### Locating the pressure at which V3Si (Pm-3n) reaches a target mean nearest-neighbour distance

Calculations with r2SCAN in GPAW determine the pressure at which V3Si (Pm-3n) has a mean nearest-neighbour distance of 2.388 Å, to within 0.002 Å. Runs are available only at 0, 4, 8 and 12 GPa.

At 0 GPa the result is 2.418 Å. The value is too high. Since pressure usually brings the atoms closer together, the next setting is 4 GPa, which gives 2.403 Å. From a straight line through the two latest results, the target is expected near 8.0 GPa. At 8 GPa, the nearest setting available, the result is 2.388 Å. This is within tolerance. The search ends.